Among 9 crystals that contain selenium, one with a formation energy of −0.71 eV/atom, to within 0.02 eV/atom, is sought. Each candidate is calculated in turn with PBEsol in VASP. The mean atomic mass is already known for each candidate:

```
candidate    structure  mean atomic mass (u)
WMoSe6            P2_1                 94.20
Cd3Hg2Se5        I-4m2                113.33
Na4SeS          P4/mmm                 33.83
Al2BiSe4        P4/nnc                 82.69
MnHgSeS           P3m1                 91.64
Cd7HgSe8            Cm                101.20
BaAg2GeSe3S         Cm                 86.83
ZnHg3Te2SeS         Cm                129.17
Mg2Zn2CdSe5        R3m                 68.66
```

Among crystals that contain selenium, a higher mean atomic mass has mostly gone with a higher formation energy in earlier results. The search uses this to pick the next candidate.

1. The search starts with Mg2Zn2CdSe5, which gives −0.84 eV/atom.
2. This is too low, so a crystal with a higher mean atomic mass is next: Al2BiSe4, at 82.69 u. It gives −0.71 eV/atom.

This is the crystal sought. The search took two runs.